Finding the pressure at which HgSnTeSe (Ima2) has the desired lattice parameter b

This search concerns HgSnTeSe (Ima2): which pressure brings its lattice parameter b to 7.3419 Å, within 0.0300 Å? Each run is a calculation with PET-MAD-S 1.6 in UPET. Calculations are possible at 0, 1.5, 3 and 6 GPa and at no other settings.

The initial run at 0 GPa gives a value of 7.8824 Å. It is known that pressure usually shortens the lattice parameters. With the current value too high, this points to 3 GPa as the next setting, which gives 7.5478 Å. A straight line through the last two runs reaches the target at about 4.8 GPa. The nearest setting available is 6 GPa, which gives 7.3390 Å. The target is 7.3419 Å, and this result falls within the tolerance. The search ends after three runs.